For ZnSe (zinc blende), the share of Se replaced by S required for a band gap of 1.945 eV within 0.040 eV is located by successive r2SCAN runs in VASP. Calculations are available only at the following settings: 0, 33.3, 66.7 and 100 %.

At 66.7 %, the initial calculation yields 2.322 eV. The result is above the target. A single run does not indicate the direction, so 33.3 % is tested next, giving 2.067 eV.

Since the previous step was too small, the next setting is 0 %, with 1.870 eV. The target of 1.945 eV falls between the results of the adjacent settings 0 % and 33.3 %, and neither result lies within the tolerance, so no setting qualifies. The best available is 0 %, giving 1.870 eV. Interpolating linearly gives an estimate of about 13 %.